Which pressure gives Cu2SeS (P-6m2) a density of 5.59 g/cm³, within 0.03 g/cm³, is determined here by calculations with PBE in GPAW. Runs could be performed at 0, 3, 6, 9 and 12 GPa and at no other settings.

At 0 GPa, the first run yields 5.18 g/cm³. The value so far was too low. Since pressure raises the density, the next run moved to 3 GPa, which gave 5.39 g/cm³. On a straight line through the two latest results, the target falls at about 5.9 GPa, and the run at 6 GPa, the nearest available setting, gives 5.57 g/cm³. With 5.57 g/cm³ at 6 GPa, the search ends after three runs.